At which biaxial strain in the (0001) plane does the volume per atom of GaInAs2 (R3m) reach 28.28 Å³, within 0.07 Å³? Calculations with PET-OMat-S in UPET 0.3.1 answer this. Runs are available only at 0, +1.2, +2.4 and +3.6 %.

Starting at 0 % gives a value of 26.78 Å³. It is known that stretching a crystal usually gives it more volume. The value so far being too low, +1.2 % was chosen next and gave 27.27 Å³. A linear estimate from the last two results puts the target near +3.7 %. The closest setting is +3.6 %, which gives 28.26 Å³. The value is close enough to the target, so no further run is needed. The search took three runs.